At which strain along [001] under uniaxial stress does the maximum zone-centre phonon frequency without LO shift of RuB2 (Pmmn) come to 819.11 cm⁻¹, within 1.00 cm⁻¹? Calculations with r2SCAN in the unnamed plane-wave code give the answer. Keep in mind that runs exist for -1, 0, +1 and +2 % only.

At 0 %, the first run gives 828.20 cm⁻¹. This value is too high. With only one run we cannot tell in which direction to move, so we try −1 % next and get 819.02 cm⁻¹. That is close enough to the target of 819.11 cm⁻¹, and the search ends after two runs. Interpolation between the runs places an exact 819.11 cm⁻¹ at about −0.99 %.